We calculate the formation energy of 10 crystals of four elements one after the other with LDA in SIESTA, until a value lies within 0.100 eV/atom of -1.888 eV/atom.

Values of mean nearest-neighbour distance from earlier calculations are available for all candidates and are shown in the following table.

| candidate | structure | mean nearest-neighbour distance (Å) |
|---|---|---|
| CuAgPdSn | F-43m | 2.719 |
| HfTiW2Mo2 | Imm2 | 2.757 |
| Ba2ZrHfO6 | P4/mmm | 2.234 |
| NbSiSnC | R3m | 2.142 |
| Al3Ga2InAs6 | Pm | 2.450 |
| Ti4PdPt3Ge4 | P-43m | 2.539 |
| Mg2Cd2TeSe3 | P3m1 | 2.609 |
| SrZrAl2O6 | I-42m | 1.962 |
| ZrMoCN | R3m | 2.192 |
| MgZn4CdO6 | Cmmm | 2.075 |

Earlier results for crystals of four elements show that those with a larger mean nearest-neighbour distance mostly have a higher formation energy. This guides the choice of candidates.

First, ZrMoCN is calculated. Its formation energy is -1.085 eV/atom. Since the value is above the target, the next candidate has a smaller mean nearest-neighbour distance: MgZn4CdO6 at 2.075 Å, giving -1.952 eV/atom. This is the crystal the search was looking for.